Which of 11 crystals of space group P4/mmm had a maximum zone-centre phonon frequency without LO shift of 819.2 cm⁻¹, within 30.0 cm⁻¹? The maximum zone-centre phonon frequency without LO shift was calculated for one candidate at a time with SevenNet-l3i5 in SevenNet.

The mean atomic mass was already known for every candidate, as the table below lists.

```
candidate   mean atomic mass (u)
TiCo2RuSi8                  41.0
TiPbSeO2                    73.2
Mg2HfTiO6                   37.1
MgAlHC                      16.1
BaAl2SnO6                   40.6
Sr3Ti2NbO9                  39.7
KLaNb2Se6                   83.8
SrHfTi2O6                   45.8
BaSiB12                     21.1
SrCaCu2O4                   39.8
Mg2SnPI3                    82.7
```

Earlier results for crystals of space group P4/mmm showed that those with a higher mean atomic mass mostly had a lower maximum zone-centre phonon frequency without LO shift, and this guided the choice. The calculation for TiCo2RuSi8, the first candidate, gave 437.0 cm⁻¹. That was too low, so the next candidate had a lower mean atomic mass: MgAlHC, with 16.1 u. It gave 858.0 cm⁻¹. A linear estimate from the last two results pointed to a mean atomic mass of roughly 18.4 u. The closest candidate left was BaSiB12 (21.1 u), which gave 1193.0 cm⁻¹. BaSiB12 went against the rule of thumb and moved the result away from the target. Other factors besides the mean atomic mass were at work, and the search continued. Since the value was above the target, BaAl2SnO6 was tried next, with a higher mean atomic mass of 40.6 u. The result was 826.3 cm⁻¹. The match was close enough to 819.2 cm⁻¹, and the search among the crystals ended with this one.